Share of Nb replaced by Ta as a control on the band gap of NbN (I4_1md)

For NbN (I4_1md), we search for the share of Nb replaced by Ta that yields a band gap of 0.74 eV within 0.01 eV, running r2SCAN calculations in VASP 6.6.1. We restrict the runs to 0, 25, 50, 75 and 100 %, and no intermediate settings are computed.

Starting at 75 %, we find 0.65 eV. We need a second point to find the direction, as the result is too low. At 100 %, the calculation yields 0.74 eV. This is within the tolerance of the target value, so the search ends.